Screening crystals that contain germanium for a target density

Goal: one of 14 crystals that contain germanium with a density of 5.156 g/cm³, within 0.070 g/cm³. Candidates are calculated singly with r2SCAN+rVV10 in VASP 6.6.1. For every candidate, the mean atomic mass is known in advance and given below.

| candidate | structure | mean atomic mass (u) |
|---|---|---|
| Ge3Sb2Te4Se2 | R3m | 102.7 |
| Ge3Sn | P-6m2 | 84.1 |
| SiGe8C | Imm2 | 62.1 |
| Ge2Sb4Te5Se3 | Cm | 107.7 |
| LiCo2Ge | Heusler | 49.4 |
| Ge2O3 | R-3 | 38.7 |
| GeSnSe2 | P4mm | 87.3 |
| ScGe2BiTe4Se | Cm | 109.8 |
| Ge4Te3Se | Pm | 94.0 |
| Ca3GeN | Pm-3m | 41.4 |
| ZnGeSe | P3m1 | 72.3 |
| In3Ge2BiTe8 | Pm | 122.8 |
| Ti3GeC2 | P6_3/mmc | 40.0 |
| Ge2TeSe | Pmn2_1 | 88.0 |

In earlier results for crystals that contain germanium, the density was mostly higher when the mean atomic mass was higher. This guides the search.

1. First I calculate ScGe2BiTe4Se and get 6.101 g/cm³.
2. Above the target. A crystal with a lower mean atomic mass comes next, Ge3Sn with 84.1 u, giving 5.453 g/cm³.
3. From the last two results, a linear estimate puts the target at a mean atomic mass of about 72.3 u. Among the remaining crystals, ZnGeSe is closest with 72.3 u. It gives 6.215 g/cm³.
4. With ZnGeSe the result went the wrong way, which shows that the mean atomic mass is not the only factor. I carry on. Since the value lies above the target, Ca3GeN is chosen next for its lower mean atomic mass of 41.4 u. It yields 3.131 g/cm³.
5. A straight line through the last two results puts the target at a mean atomic mass of about 61.7 u. Of the candidates left, SiGe8C comes nearest, with 62.1 u, and it gives 5.133 g/cm³.

This crystal meets the target, and I end the search.